We sought the pressure at which the lattice parameter a of SrZrO3 (cubic perovskite) reaches 4.130 Å to within 0.003 Å, using PBE calculations in Quantum ESPRESSO. Runs are available at 0, 2.5, 5 and 7.5 GPa and at no other settings.

We began at 2.5 GPa, which yielded 4.151 Å.

The current result was too high, and given that pressure usually shortens the lattice parameters, the appropriate next setting was 5 GPa. This run returned 4.130 Å. With this value inside the tolerance, the search was concluded.